**Matching a set substitution energy within arsenic-doped crystals that contain silicon**

This section looks for a crystal among 15 arsenic-doped crystals that contain silicon whose substitution energy is 0.80 eV, within 0.06 eV. Candidates are calculated one after another with PBEsol in the unnamed code.

Listed below is the distance to the site's neighbours of the candidates, as found in earlier calculations.

| candidate | crystal structure | defect | mean distance to neighbours (Å) |
|---|---|---|---|
| Ni3IrSi4 | Pm | As-doped, cell of 32 atoms | 2.4899 |
| Si7Ge | Pm | As-doped, cell of 32 atoms | 2.4436 |
| YSi3 | I4/mmm | As-doped, cell of 32 atoms | 2.6752 |
| Ti3SiC2 | P6_3/mmc | As-doped, cell of 48 atoms | 2.6807 |
| VW2Si3Ge3 | Cm | As-doped, cell of 27 atoms | 2.6587 |
| CoPdSi | P-62m | As-doped, cell of 27 atoms | 2.3900 |
| CoNi2Si6 | Immm | As-doped, cell of 36 atoms | 2.3583 |
| Ta2Si | I4/mcm | As-doped, cell of 24 atoms | 2.6322 |
| Y2Al3SiSn | Cm | As-doped, cell of 28 atoms | 2.8572 |
| Ag2HgSiSe2S2 | C2 | As-doped, cell of 32 atoms | 2.3529 |
| Ni4Si3Ge | R3 | As-doped, cell of 32 atoms | 2.4853 |
| W4Si5Ge3 | Amm2 | As-doped, cell of 24 atoms | 2.6867 |
| Si6Ge3Sn2C | P1 | As-doped, cell of 48 atoms | 2.4981 |
| Si9Sn | R3m | As-doped, cell of 40 atoms | 2.4185 |
| Si2Ge2SnC | P3m1 | As-doped, −2% biaxial strain in the (0001) plane, cell of 24 atoms | 2.3682 |

Among arsenic-doped crystals that contain silicon, a larger distance to the site's neighbours has mostly gone with a lower substitution energy in earlier results, and the search uses this as a guide.

A first calculation for As-doped Y2Al3SiSn yields a substitution energy of -0.92 eV. That is too low, so a crystal with a smaller distance to the site's neighbours comes next: As-doped CoPdSi, with 2.3900 Å. It gives 0.79 eV. With this result, the search has found its crystal.